# Which share of Si replaced by Sn gives SiGe (zinc blende) the longitudinal speed of sound we want?

The task is to find the share of Si replaced by Sn at which SiGe (zinc blende) has a longitudinal speed of sound of 4.2 km/s, within 0.1 km/s, using LDA calculations in CP2K 2026.2. Not every setting is open to calculation. Runs can be carried out at 0, 25, 50, 75 and 100 % only.

The search opens at 0 %, with a result of 6.4 km/s. With the first run at a limit of the range and its value too high, the remaining candidates all lie on one side. Trying 25 % next gives 5.7 km/s. A linear estimate puts the target at about 79 %. With 75 % as the closest available setting, the calculation returns 4.6 km/s. By a linear estimate from the last two runs, the target lies near 93 %. The run at 100 %, the nearest setting available, gives 4.2 km/s. With that, the target of 4.2 km/s is met within the tolerance after four runs.